Memo: share of K replaced by Tl needed to reach a target band gap for KCl (rock salt)

Target: a band gap of 2.9 eV for KCl (rock salt), within 0.1 eV. The setting varied is share of K replaced by Tl, and the band gap is calculated with PBE using VASP 6.6.1. Only the following settings can be checked: 0, 25, 50 and 100 %.

First, at 0 %: 5.0 eV.
The first run used the setting at one end of the range, and its value came out too high. Only settings on one side remain, so 50 % is next. It gives 2.9 eV.
That is within tolerance of the target, so the search stops here.